**The bulk modulus of crystals of four elements and the search for a given value**

Which of 8 crystals of four elements has a bulk modulus of 34.7 GPa, within 5.0 GPa? To find out, I calculated the bulk modulus of the candidates one at a time with PBE in VASP. The following table gives the mean nearest-neighbour distance of the candidates, taken from earlier calculations.

| candidate | structure | mean nearest-neighbour distance (Å) |
|---|---|---|
| LaScAl2O6 | P-3m1 | 1.95 |
| NaLi2AgSe2 | P-4m2 | 2.75 |
| Ba2SrPbO | P4/mmm | 2.93 |
| SrCaNCl | R3m | 2.65 |
| Li2Zn2AsP | P-4m2 | 2.52 |
| Ti4NiPt3Si4 | P-43m | 2.47 |
| AlGaAg2Te4 | I-4 | 2.70 |
| Li3AlGa2O6 | P31m | 1.81 |

To choose the next candidate, I relied on earlier results for crystals of four elements: those with a larger mean nearest-neighbour distance mostly show a lower bulk modulus.

The first calculation, for Li3AlGa2O6, gave 83.9 GPa.

As the value was too high, I moved to LaScAl2O6, whose mean nearest-neighbour distance of 1.95 Å is larger. It gave 164.9 GPa.

The result for LaScAl2O6 moved away from the target, against the rule of thumb, so the mean nearest-neighbour distance is evidently not all that counts. I continued the search nonetheless. As the value was too high, I moved to Ba2SrPbO, whose mean nearest-neighbour distance of 2.93 Å is larger. It gave 36.2 GPa.

This crystal is therefore the one sought, found after three runs.